The question is which of 12 crystals of space group Amm2 that contain phosphorus has a formation energy of -0.32 eV/atom. A tolerance of 0.03 eV/atom is allowed. Each candidate is calculated one at a time with PBEsol in GPAW 26.7.0. The volume per atom of every candidate is known from earlier calculations. It is shown below.

| candidate | volume per atom (Å³) |
|---|---|
| V2AsP | 13.87 |
| Al4AsP3 | 21.10 |
| Al2In2As3P | 24.65 |
| Al3InAsP3 | 22.21 |
| Ga3InAsP3 | 22.34 |
| ZnSn5BiAsP2 | 25.75 |
| Li4SiPbP4 | 18.42 |
| Cd2Ag2AsPO8 | 12.86 |
| Al8Sb6AsP | 27.07 |
| TaWMo2P4 | 14.53 |
| Al4SbAsP2 | 23.10 |
| TaNb2WP4 | 15.20 |

We limit the rule to crystals of space group Amm2 that contain phosphorus. For these, earlier results show that a larger volume per atom mostly means a higher formation energy. The next candidate is chosen accordingly. The search begins with Al4SbAsP2. It gives -0.38 eV/atom. This is too low. So a crystal with a larger volume per atom comes next. That is ZnSn5BiAsP2, with a volume per atom of 25.75 Å³. It gives 0.14 eV/atom. Too high. The next candidate needs a smaller volume per atom. We take Al2In2As3P, at 24.65 Å³. The result is -0.32 eV/atom. This crystal fits. The search is complete after three runs.